The aim is to find, among 12 crystals of space group Cmcm, one with an effective hole mass of 0.462 mₑ (tolerance 0.030 mₑ). Candidates are calculated one by one using r2SCAN in the unnamed plane-wave code. For each candidate, the minimum direct gap is already known from earlier calculations and is given here.

| candidate | minimum direct gap (eV) |
|---|---|
| Te6Br2O11 | 3.031 |
| BaSe3 | 0.450 |
| BiPO4 | 4.647 |
| TlGeI3 | 2.019 |
| BaCdSO | 2.207 |
| Tl2PbO3 | 0.437 |
| BiSbSe4 | 0.523 |
| WPb3BrClO5 | 2.986 |
| YBiSeO2 | 2.398 |
| CaTeO4 | 3.254 |
| ZrAl2O5 | 5.489 |
| ThCuAgS3 | 2.089 |

Earlier results for crystals of space group Cmcm show that those with a larger minimum direct gap mostly have a larger effective hole mass, and this guided the choice of candidates. A first calculation for WPb3BrClO5 returns 0.834 mₑ. As the result exceeds the target, the next candidate has a smaller minimum direct gap. BaCdSO (2.207 eV) yields 0.722 mₑ. The value is above the target, so TlGeI3 is chosen for its smaller minimum direct gap of 2.019 eV. Its result is 0.442 mₑ. This crystal is therefore the one sought, and the search ends here.